A Young's modulus of 57.0 GPa, within 3.0 GPa, is the target for a search among 12 crystals that contain cadmium. Each candidate is calculated in turn with AM05 in SIESTA 5.4.2.

For each candidate, the formation energy has been obtained in earlier calculations. The values are as follows.

\begin{tabular}{lrr}
\hline
candidate & structure & formation energy (eV/atom) \\
\hline
NaCd & CsCl type & 0.018 \\
Cd3SeS2 & Imm2 & -0.615 \\
ZnCdSn2O6 & R3 & -1.429 \\
Cd2NF & R-3m & -0.561 \\
MgCdO2 & P3m1 & -1.755 \\
CdTe & wurtzite & -0.355 \\
Na2Cd3Te4 & P-43m & -0.466 \\
LiLaCdSb2 & Pmmm & -0.599 \\
NaCd3 & Cu3Au type & -0.015 \\
CdCuS2 & P3m1 & -0.249 \\
RbKCd2F6 & Fm-3m & -2.463 \\
Cd2NiAuPb2 & F222 & 0.068 \\
\hline
\end{tabular}

Earlier results for crystals that contain cadmium show that those with a higher formation energy mostly have a lower Young's modulus. For crystals that contain cadmium, this is used to guide the choice. The search starts with RbKCd2F6, which gives 61.3 GPa. As the last value lies above the target, ZnCdSn2O6, with a higher formation energy of −1.429 eV/atom, follows. It yields 121.5 GPa. The result for ZnCdSn2O6 moved away from the target, against the rule of thumb, so the formation energy is not all that counts. The search is continued. With the result too high, Cd2NiAuPb2 is calculated next, as its formation energy of 0.068 eV/atom is higher. The value obtained is 56.6 GPa. With 56.6 GPa, Cd2NiAuPb2 meets the target of 57.0 GPa after three runs.